### Exercise: screening crystals of space group Pnma by volume per atom

Among 11 crystals of space group Pnma, one with a volume per atom of 7.6 Å³, within 0.7 Å³, is to be found. Candidates are calculated one by one with PBEsol in Quantum ESPRESSO. The following table gives the known mean atomic mass of each candidate.

| candidate | mean atomic mass (u) |
|---|---|
| Al2GeO5 | 25.8 |
| Co2P | 49.6 |
| PdB | 58.6 |
| Al2SiO5 | 20.3 |
| Cs2Te | 131.1 |
| Al2SnO5 | 31.6 |
| NaTi2O4 | 26.1 |
| LiO | 11.5 |
| SnS | 75.4 |
| SrSi | 57.9 |
| CaTiO3 | 27.2 |

Among crystals of space group Pnma, a higher mean atomic mass mostly goes with a larger volume per atom, according to earlier results. This helps us choose the next candidate.

Starting with Co2P, we find a volume per atom of 10.2 Å³. The result is above the target. The next candidate should have a lower mean atomic mass, so we take Al2SnO5 (31.6 u) and obtain 11.8 Å³. For Al2SnO5 the result moved the wrong way. The mean atomic mass is a useful guide but not a complete one, so we continue. Since the value is too high, we look for a lower mean atomic mass. Al2GeO5, at 25.8 u, gives 11.0 Å³. Too high. We therefore choose Al2SiO5, whose mean atomic mass is lower (20.3 u), and find 10.4 Å³. Since the value is too high, we look for a lower mean atomic mass. LiO, at 11.5 u, gives 8.1 Å³. This is the crystal we were looking for, so the search ends after five runs.